At which pressure does the lattice parameter c of InAu2 (P6_3/mmc) reach 5.65 Å, within 0.01 Å? Calculations with r2SCAN in GPAW 26.7.0 answer this. Runs are available only at 0, 5, 10 and 15 GPa.

The first run, at 0 GPa, gives 5.79 Å. So far the value was too high. The next setting, 5 GPa, lies on the side indicated by the fact that pressure usually shortens the lattice parameters. Its result was 5.71 Å. A linear estimate from the last two results puts the target near 8.7 GPa. The closest setting is 10 GPa, which gives 5.65 Å. The target of 5.65 Å is met within the tolerance, and the search is complete.